Target: a density of 3.623 g/cm³ for GaBP2 (P3m1), within 0.005 g/cm³. The setting varied is strain along [0001] under uniaxial stress, and each run is carried out with revPBE in GPAW 26.7.0. No intermediate settings are available, as runs are limited to -2, -1, 0, +1 and +2 %.

Starting at 0 % gives a value of 3.572 g/cm³.

Because stretching a crystal usually lowers its density and the current value is too low, the workflow selects -2 % as the next setting. It returns 3.620 g/cm³.

This meets the target of 3.623 g/cm³ within the tolerance, which concludes the search.